I looked for the biaxial strain in its plane at which TiSnSe4 (single layer) has a film height of 3.139 Å, allowing 0.007 Å either way, and used PBE in GPAW 26.7.0 for every run. The available settings are 0, +1, +2 and +4 %. No runs are possible between or beyond these values.

I started at 0 %, which gave 3.156 Å.
Starting from the extreme setting gave a result above the target, so there was only one direction left to go. I moved to +2 %, and the result was 3.091 Å.
The target is enclosed by the results at 0 % and +2 %, so the next run was at +1 %. That gave 3.123 Å.
This search ended without a match. 0 % and +1 % are next to each other among the available settings, and their results enclose 3.139 Å, yet both fall outside the tolerance. I record +1 % as the closest, with 3.123 Å. Interpolating linearly between them puts the target at about +0.5 %.